This section asks which strain along [100] under uniaxial stress gives HfTiO4 (P2_1/c) a maximum zone-centre phonon frequency without LO shift of 790.09 cm⁻¹, within 0.60 cm⁻¹. Each run is a PET-MAD-S 1.6 calculation in UPET. The calculations are limited to a fixed set of settings, namely -2, -1, 0, +1 and +2 %.

A first calculation at 0 % yields 796.11 cm⁻¹. The result lies above the target. To learn which way to go, we add a run at −1 %, which gives 798.96 cm⁻¹. A linear estimate from the last two results puts the target near +2.1 %. We therefore run at +2 %, the closest available setting, and obtain 790.03 cm⁻¹. Since this lies within the tolerance, no further runs are needed.

The following table brings together each of the runs described above, kept in their original order.

```
strain (%)  max. phonon at Γ, no LO shift (cm⁻¹)
0                                         796.11
−1                                        798.96
2                                         790.03
```